We want the biaxial strain in the (111) plane at which BaTiO3 (cubic perovskite) has a volume per atom of 13.110 Å³, give or take 0.040 Å³. The runs below use PBE in GPAW. Only the following settings are available for the runs: -1.2, 0, +1.2 and +2.4 %.

The first run, at +1.2 %, gives 13.320 Å³. The value so far is too high. Since stretching a crystal usually gives it more volume, the next setting to try is 0 %, and that gives 13.084 Å³. The result is within the tolerance around the target, which ends the search after two runs. For exactly 13.110 Å³, interpolation between the runs gives about +0.13 %.